Which of 10 crystals of three elements has an elastic constant C11 of 93 GPa, within 2 GPa? The elastic constant C11 is calculated for one candidate at a time, with CHGNet 0.3.0+D3(BJ) in the chgnet package.

The volume per atom of every candidate is known from earlier calculations. Here they are.

```
candidate	structure	volume per atom (Å³)
Bi2Te2S	R-3m	30.4
BiClO	P4/nmm	18.4
BiIO	P4/nmm	24.6
Bi2Te2Se	R-3m	31.7
Zn2SeS	R3m	21.1
Mg2SeS	R3m	24.0
Al2SeS	P-3m1	21.8
Cd2SeS	R3m	26.9
Hg2SeS	R3m	27.5
BiBrO	P4/nmm	20.7
```

The choice is guided by earlier results. In crystals of three elements, a larger volume per atom mostly comes with a lower elastic constant C11. We start with Bi2Te2S. The result is 45 GPa. Too low. We move to a smaller volume per atom and pick Zn2SeS (21.1 Å³). The result is 107 GPa. Next comes a linear estimate: a volume per atom of about 23.2 Å³. That points to Mg2SeS, whose volume per atom is 24.0 Å³. It gives 49 GPa. A straight line through the last two results puts the target at a volume per atom of about 21.8 Å³. Of those left, Al2SeS comes nearest, at 21.8 Å³. It gives 93 GPa. The result matches 93 GPa within the tolerance. The search among the crystals stops here.